SevenNet-0 calculations in SevenNet are used to identify, among 8 crystals with the cubic Laves structure, a crystal whose elastic constant C11 equals 135.1 GPa within 7.0 GPa. One candidate is calculated at a time. Below, the candidates are given with the mean nearest-neighbour distance known from earlier calculations.

| candidate | mean nearest-neighbour distance (Å) |
|---|---|
| NaAs2 | 3.048 |
| KPb2 | 3.594 |
| LaAl2 | 3.045 |
| ThIr2 | 2.885 |
| Co2Mo | 2.486 |
| ZrMn2 | 2.630 |
| GdCd2 | 3.145 |
| ZrZn2 | 2.772 |

Candidates are selected on the basis that, for crystals with the cubic Laves structure, earlier results mostly link a larger mean nearest-neighbour distance with a lower elastic constant C11. GdCd2 is calculated first and gives 61.6 GPa. Since this result is too low, a crystal with a smaller mean nearest-neighbour distance is selected next: ThIr2, with 2.885 Å, which gives 223.2 GPa. Taking a straight line through the preceding two results, a mean nearest-neighbour distance near 3.027 Å is predicted. Among the remaining crystals, LaAl2 (3.045 Å) is nearest and yields 92.4 GPa. The search was concluded without a match. Based on the results obtained and the selection rule applied, the sought crystal is expected to have a mean nearest-neighbour distance between 2.885 Å and 3.045 Å, but no untried candidate falls within this interval. The closest result, 92.4 GPa, was obtained for LaAl2.